## Biaxial strain in the (0001) plane required for a target effective electron mass in MgHf2ZnO6 (R3)

The question was at which biaxial strain in the (0001) plane the effective electron mass of MgHf2ZnO6 (R3) reached 1.538 mₑ, within 0.008 mₑ. It was answered with r2SCAN calculations in VASP. Runs were available for -2.4, -1.6, -0.8 and 0 %, and only for these.

Starting at 0 %, the calculation returned 0.445 mₑ. The first run used a setting at one end of the range and gave a value that was too low. The search therefore moved to the only side left and tried -1.6 %, which gave 1.558 mₑ.

With the target between the values at -1.6 % and 0 %, the setting -0.8 % was chosen from between them. It gave 1.538 mₑ. This lay close enough to 1.538 mₑ, and the search was ended after three runs.